### Screening crystals of space group R-3m that contain nitrogen by density of states near the Fermi level

We screen 16 crystals of space group R-3m that contain nitrogen for a density of states near the Fermi level of 0.32 states/eV per atom, with a tolerance of 0.01 states/eV per atom. Each calculation uses LAK in VASP 6.6.1 and treats a single candidate. All structures had been relaxed with PBEsol before these calculations.

Each candidate is listed with its known mean atomic mass.

```
candidate  mean atomic mass (u)
Zr2Hf2C3N                    74
Hf2CN                        96
HfTaNb2N4                    75
Mn2NF                        36
Ta5CN4                       97
TaCrN2                       65
TiTaNb2N4                    59
Zr3TiN4                      47
TiSnN2                       49
CrMoN2                       44
ZrMoN2                       54
NbCrN2                       43
ZrHf4N5                      88
Hf3TiN4                      80
TiMoN2                       43
Zr2CN                        52
```

The choice of candidates follows a trend in earlier results for crystals of space group R-3m that contain nitrogen. There, a higher mean atomic mass mostly comes with a lower density of states near the Fermi level. We start with Zr2CN, which gives 0.23 states/eV per atom. The value lies below the target, so we move to a lower mean atomic mass. NbCrN2 has 43 u and gives 0.45 states/eV per atom. Since the value is above the target, we try TiSnN2, with a higher mean atomic mass of 49 u. This gives 0.15 states/eV per atom. A straight line through the last two results puts the target at a mean atomic mass of about 46 u. Among the remaining candidates, Zr3TiN4 comes nearest, at 47 u. It gives 0.32 states/eV per atom. This crystal is therefore the one sought, and the search ends.